Picking out a crystal with the right density from crystals that contain tungsten

The task is to pick, from 10 crystals that contain tungsten, a crystal whose density is 12.770 g/cm³, give or take 0.200 g/cm³. Each candidate is calculated in turn with PBEsol, using Quantum ESPRESSO 7.5. For each candidate, the mean atomic mass is already available. The table below lists it.

```
candidate    structure  mean atomic mass (u)
GaCuW2O8          C2/c                    52
WMo2N3        P6_3/mmc                    70
TiNbW2Si4         Pmm2                    78
NbAl6W            Cmmm                    55
Li2W2O7            P-1                    45
Ca2NiWO6         Fm-3m                    42
WC         zinc blende                    98
Ti2TaWN4          P3m1                    65
AlW2Mo2S8         Imm2                    65
WSeO6             P4mm                    45
```

Earlier calculations on crystals that contain tungsten show a trend that guides our choice: crystals of this kind with a higher mean atomic mass mostly have a higher density.

The first candidate is Ca2NiWO6. Its density comes out as 6.018 g/cm³.

Too low, so next comes WC with a higher mean atomic mass of 98 u, giving 12.841 g/cm³.

This lies close enough to 12.770 g/cm³, so the search ends with this crystal after two runs.